# Finding the biaxial strain in the (010) plane that gives Zr2TiPb3O9 (Pm) its wanted minimum direct gap

For Zr2TiPb3O9 (Pm), we search for the biaxial strain in the (010) plane that brings the minimum direct gap to 2.848 eV, within 0.008 eV. Each run uses PBEsol in Quantum ESPRESSO 7.5. Only the settings -1.6, -0.8, 0, +0.8 and +1.6 % are available for a run, and the search stays within them.

At 0 %, the first calculation yields 2.800 eV. This is too low, and a single run does not show which way to go. A second run at +0.8 % gives 2.822 eV.

Drawing a straight line through the last two results, we expect the target at about +1.75 %. The closest setting we can use is +1.6 %, which yields 2.844 eV. The search ends here, since the result matches 2.848 eV within the tolerance.